Which of 14 crystals that contain sulfur has a minimum direct gap of 1.13 eV, within 0.04 eV? The minimum direct gap is calculated for one candidate at a time with LDA in CP2K 2026.2. The structures used here had first been relaxed with PBE+D3(BJ). The mean atomic mass of each candidate is already known and listed below.

| candidate | mean atomic mass (u) |
|---|---|
| BiSb3Te3S3 (R3m) | 105.3 |
| InS (P6_3/mmc) | 73.4 |
| SnSeS (P3m1) | 76.6 |
| In2SeS (P-3m1) | 85.2 |
| Ga2In4Se5S (Cm) | 85.5 |
| In2SeS (R3m) | 85.2 |
| InBi2SbTe4S2 (Pm) | 122.9 |
| GaS (R-3m) | 50.9 |
| InS (C2/m) | 73.4 |
| InS (P-6m2) | 73.4 |
| In6TeSe4S (Cm) | 97.0 |
| As2S3 (P-1) | 49.2 |
| Mo2TeS3 (Imm2) | 69.3 |
| ZrSeS (P3m1) | 67.4 |

Within crystals that contain sulfur, earlier results link a higher mean atomic mass to a smaller minimum direct gap in most cases. This points the search to the next candidate.

1. We begin with InBi2SbTe4S2. Its minimum direct gap comes out as 0.49 eV.
2. Since the value falls short of the target, In6TeSe4S follows, with a lower mean atomic mass of 97.0 u. It yields 0.20 eV.
3. For In6TeSe4S the value went the wrong way, although the rule of thumb suggested otherwise. The mean atomic mass alone does not decide the outcome. To raise the result, we choose GaS, whose mean atomic mass of 50.9 u is lower. The calculation gives 1.10 eV.

With a value this close to the target of 1.13 eV, this crystal is the answer, found after three runs.